The question is at which number of layers the electron affinity of WS2 (P6_3/mmc) reaches 4.08 eV, within 0.01 eV. I answered it with LDA calculations in Quantum ESPRESSO 7.5. Before these calculations, the structures were relaxed with rev-vdW-DF2. The settings available to me are 1, 2, 3 and 5 layers, and nothing in between.

The first run, at 3 layers, gives 4.29 eV. That is too high. One run doesn't show which way to go, so I made a second one at 5 layers. It gives 4.36 eV. Wrong direction. At 2 layers, on the other side, the result is 4.20 eV. That step went the right way but not far enough. So I went further, to 1 layer. It gives 4.08 eV. This one is within the tolerance. The search is finished.

For reference, this is the full list of runs in order.

```
layers  electron affinity (eV)
3                         4.29
5                         4.36
2                         4.20
1                         4.08
```